The aim of this series of runs is to find the biaxial strain in the (001) plane at which the density of NiPS3 (C2/m) reaches 3.402 g/cm³, within 0.005 g/cm³. Each run is an r2SCAN+rVV10 calculation in VASP. The settings available for runs are -1, -0.5, 0, +0.5 and +1 %, and each run uses exactly one of them.

The initial run is made at 0 % and gives 3.346 g/cm³. The result up to here was too low. Given that stretching a crystal usually lowers its density, the appropriate next setting was −1 %, and it gave 3.401 g/cm³. This is within the tolerance of the target, so the search ended here after two runs.